The question is at which biaxial strain in the (0001) plane the volume per atom of Al2PN (P3m1) reaches 15.094 Å³, within 0.020 Å³. Calculations with PBEsol in the unnamed code answer it. Only the settings -0.75, 0, +0.75 and +1.5 % are available for runs.

A first calculation at 0 % yields 14.942 Å³. The result up to now is too low. The relevant fact is that stretching a crystal usually gives it more volume. This points toward +1.5 %. At +1.5 % the value is 15.269 Å³. A linear estimate from the last two runs puts the target near +0.70 %. The run is made at +0.75 %, the closest setting. The result is 15.103 Å³. The result matches the target of 15.094 Å³ within the tolerance. The search stops after three runs.